Which biaxial strain in the (0001) plane gives W2MoO9 (P-3m1) a density of 6.109 g/cm³, within 0.006 g/cm³? To find out, we ran PBEsol calculations in GPAW at several settings. The calculations are restricted to the following settings: -0.75, 0, +0.75 and +1.5 %.

We begin at 0 %, which yields 6.151 g/cm³. Because stretching a crystal usually lowers its density, a result that is too high tells us which side of the range to try next. We therefore choose +1.5 % and obtain 6.076 g/cm³. A straight line through the last two runs reaches the target at about +0.84 %. The nearest available setting is +0.75 %, which gives 6.112 g/cm³. This is within the tolerance of the target, so the search ends here.